**Searching crystals of space group Pmmm for a target mean nearest-neighbour distance**

Which of 13 crystals of space group Pmmm has a mean nearest-neighbour distance of 1.84 Å, within 0.03 Å? The mean nearest-neighbour distance is calculated for one candidate at a time with LDA in VASP 6.6.1.

The candidates are listed below together with their mean atomic mass, which does not need to be calculated.

```
candidate    mean atomic mass (u)
TiTaSi2                     71.25
Pt3PbS4                    115.09
CsPbI2Br                   134.76
Si2SnPbO8                   42.51
CrFeNi4Pt2                  91.60
Ti4TaAl9Mo2                 50.45
YSc2InN4                    43.71
InNi3                       72.72
LiCdAu2Pd4                 117.37
HfTaSi2                    103.90
InAu3Se2                   143.95
ZrTaSi2                     82.09
TaMoB4                      53.36
```

Among crystals of space group Pmmm, a higher mean atomic mass has mostly gone with a larger mean nearest-neighbour distance in earlier results. This trend guides the choice of candidates.

The first calculation is for InAu3Se2. Its mean nearest-neighbour distance comes out as 2.60 Å. To bring the value down, the next candidate should have a lower mean atomic mass. The choice is TiTaSi2, at 71.25 u, which gives 2.57 Å. The last result exceeds the target, so YSc2InN4 is calculated next, with a lower mean atomic mass of 43.71 u. It gives 2.27 Å. The result is above the target. The search therefore moves to a crystal with a lower mean atomic mass, Si2SnPbO8 (42.51 u), which gives 1.84 Å. That meets the target of 1.84 Å within the tolerance, and the search stops after four runs.